I search 12 crystals of space group Cmc2_1 for a Young's modulus of 237.8 GPa, allowing 8.0 GPa. One candidate at a time, I compute the Young's modulus with PBE in the unnamed code. I start from the volumes per atom found in earlier calculations, listed here for each candidate.

| candidate | volume per atom (Å³) |
|---|---|
| Al2GaAs3 | 23.6 |
| Al2InN3 | 12.2 |
| Ag2CS3 | 20.4 |
| Na2SiO3 | 13.3 |
| Sr2YInTe5 | 34.9 |
| Ge2N2O | 14.3 |
| ScIn2N3 | 15.5 |
| In3BN4 | 12.7 |
| B3P2N | 9.6 |
| GaIn2N3 | 14.5 |
| AlIn2N3 | 14.0 |
| Cu2SiO3 | 12.6 |

Among crystals of space group Cmc2_1, a larger volume per atom has mostly gone with a lower Young's modulus in earlier results, and this guides my choice. I begin with Sr2YInTe5 and get a Young's modulus of 40.2 GPa. The value is too low, so the next candidate is Al2GaAs3, with a smaller volume per atom of 23.6 Å³. It yields 97.8 GPa. To bring the value up I need a smaller volume per atom, so I calculate ScIn2N3 (15.5 Å³) and find 130.0 GPa. Too low. I move to a smaller volume per atom and choose B3P2N (9.6 Å³), which gives 443.6 GPa. I draw a straight line through the last two results. It meets the target at a volume per atom near 13.5 Å³, so I take Na2SiO3, with 13.3 Å³, and get 88.1 GPa. Linear estimate: a volume per atom of about 11.7 Å³. Among the remaining crystals Al2InN3 is closest, with 12.2 Å³, and I find 239.8 GPa. With this I have found the crystal for the target of 237.8 GPa after six runs.